## Locating a target in-plane stress for TiTaSi4 (P2_1/m) by scanning the biaxial strain in the (001) plane

For TiTaSi4 (P2_1/m), the biaxial strain in the (001) plane giving an in-plane stress of 1.18 GPa within 0.20 GPa is sought through PET-OMAD-S calculations in UPET. We considered exclusively the values -1, -0.5, +0.5 and +1 %.

We start at -0.5 % and obtain -1.16 GPa. Physical reasoning sets the next step: more stretching needs more tensile stress. As the value is too low, the search continues at +1 % and obtains 2.18 GPa. From a straight line through the two latest results, the target lies near +0.55 %. We use +0.5 %, the closest setting, and obtain 1.11 GPa. Since this matches the target of 1.18 GPa within the tolerance, no further runs are needed.